## On the choice of biaxial strain in the (001) plane that gives ZrHfO4 (P-4m2) a desired maximum zone-centre phonon frequency without LO shift

Calculations with PBE in VASP are used to determine the biaxial strain in the (001) plane at which ZrHfO4 (P-4m2) attains a maximum zone-centre phonon frequency without LO shift of 666 cm⁻¹, to within 2 cm⁻¹. Runs are possible at no settings other than -1.5, -1, -0.5 and 0 %, so the question can be answered only to within the spacing of this set.

The search opens with a run at -1.5 %, which gives 672 cm⁻¹. The search began at an end of the available settings, where the result proved too high. With every remaining option on the opposite side, the natural next step was -1 %, and it produced 662 cm⁻¹. Between -1.5 % and -1 % there is no further setting to try, and neither of them brings the result within the tolerance of the target. The closest approach is that of -1 %, which gives 662 cm⁻¹. If the result varied linearly between the two, it would reach 666 cm⁻¹ at about -1.20 %.